**Thickness of a film with (10-10) faces needed for a given band gap in GaAs (wurtzite)**

Calculations with r2SCAN, run in GPAW, were used to find the thickness of a film with (10-10) faces that brings the band gap of GaAs (wurtzite) to 1.403 eV, allowing a deviation of 0.040 eV. For this question the available runs cover 3.4, 6.9, 10.3 and 13.7 Å only.

The search begins at 13.7 Å, where the result is 1.264 eV.

The opening run sat at the end of the available range and fell short of the target. Only one direction is left to try, so 6.9 Å follows, with a result of 1.478 eV.

With the target bracketed by the runs at 6.9 Å and 13.7 Å, a setting in between, 10.3 Å, is chosen, and it yields 1.382 eV.

This meets the target of 1.403 eV within the tolerance, and the search is complete.

The table that follows lists each of these runs in turn, in the order they were made.

| thickness (Å) | band gap (eV) |
|---|---|
| 13.7 | 1.264 |
| 6.9 | 1.478 |
| 10.3 | 1.382 |